The biaxial strain in the (001) plane at which Cs2SnPbCl6 (P4/mmm) attains a volume per atom of 34.99 Å³, within 0.10 Å³, is sought through calculations with PBE in SIESTA 5.4.2. Results are available solely for -2, -1, 0, +1 and +2 %.

A first calculation at +2 % yields 37.01 Å³. The value so far is too high. Since stretching a crystal usually gives it more volume, the next run uses +1 %, which gives 36.40 Å³. A straight line through the last two runs reaches the target at about -1.3 %, and the nearest available setting, -1 %, gives 35.21 Å³. Continuing in the same direction to -2 % gives 34.62 Å³. Neither -2 % nor -1 %, adjacent among the available settings, gives a result within the tolerance of the target value, although the target of 34.99 Å³ lies between them. The best available is -1 %, at 35.21 Å³. The straight line joining the two results meets the target at about -1.4 %.

All runs are summarized below in the order in which they were carried out.

| strain (%) | volume per atom (Å³) |
|---|---|
| 2 | 37.01 |
| 1 | 36.40 |
| -1 | 35.21 |
| -2 | 34.62 |